### Searching among crystals that contain indium for a chosen effective electron mass

Which of 10 crystals that contain indium has an effective electron mass of 0.14 mₑ, within 0.01 mₑ? We answer this by calculating candidates one by one with PBEsol in VASP.

Earlier calculations provide the minimum direct gap of each candidate, and we list these values here.

| candidate | minimum direct gap (eV) |
|---|---|
| Al2Ga2InAs5 (I-4m2) | 0.60 |
| YIn3O6 (R3) | 2.07 |
| GaInBN3 (Cm) | 1.25 |
| InGaZnO4 (R3m) | 1.16 |
| YSc2InN4 (R-3m) | 1.50 |
| Al5In3As8 (P3m1) | 0.56 |
| GaInO3 (R32) | 1.78 |
| Al3In2P5 (Imm2) | 1.53 |
| Ga4InP5 (R3m) | 1.10 |
| InSi2SbO8 (I-4m2) | 1.20 |

Since earlier results for crystals that contain indium show that a larger minimum direct gap mostly goes with a larger effective electron mass, this trend serves as a guide in the search. The first candidate is YIn3O6, and its effective electron mass comes out as 0.25 mₑ. This is too high, so we turn to a crystal with a smaller minimum direct gap: Al3In2P5, with 1.53 eV. It gives 0.33 mₑ. With Al3In2P5 the result moved away from the target, so the minimum direct gap does not account for everything. Since the result is too high, we move to Al5In3As8, whose minimum direct gap of 0.56 eV is smaller. Its result is 0.06 mₑ. Since the result is too low, we move to Ga4InP5, whose minimum direct gap of 1.10 eV is larger. Its result is 0.13 mₑ. That settles the search: this crystal is the one that was looked for.